### Searching crystals that contain silver for a target mean nearest-neighbour distance

We searched 14 crystals that contain silver for a mean nearest-neighbour distance of 2.4866 Å (tolerance 0.0200 Å), calculating one candidate after another with PBEsol in VASP 6.6.1.

Known values of the mean atomic mass for the candidates are as follows.

| candidate | structure | mean atomic mass (u) |
|---|---|---|
| AlAgAu4 | P-6m2 | 153.8 |
| CuAgAuSn | F-43m | 121.8 |
| Ag2Au2Pt | P2/c | 161.0 |
| K2VAgS4 | Fddd | 45.7 |
| MgZnAgPb | F-43m | 101.2 |
| Ag3AuS2 | Ibam | 97.5 |
| Ag3Bi | Pmm2 | 133.1 |
| Zr4Ti4CuAg3 | I4mm | 78.6 |
| Co2Cu2Ag | C2/m | 70.6 |
| Li4ZnAg2Ge | R3m | 47.7 |
| YAgTeO | P3m1 | 85.1 |
| Ag2AuPd2 | Aea2 | 125.1 |
| AgAu2Pt | P2/m | 174.2 |
| AgW | CsCl type | 145.9 |

Earlier results for crystals that contain silver suggest that the mean nearest-neighbour distance is mostly larger where the mean atomic mass is higher, and the search uses this as a guide. The first candidate is MgZnAgPb, with a mean nearest-neighbour distance of 2.9888 Å. The value is too high, so the next candidate, K2VAgS4, has a lower mean atomic mass (45.7 u). It yields 2.4715 Å. That identifies the crystal sought, and no further candidates are needed.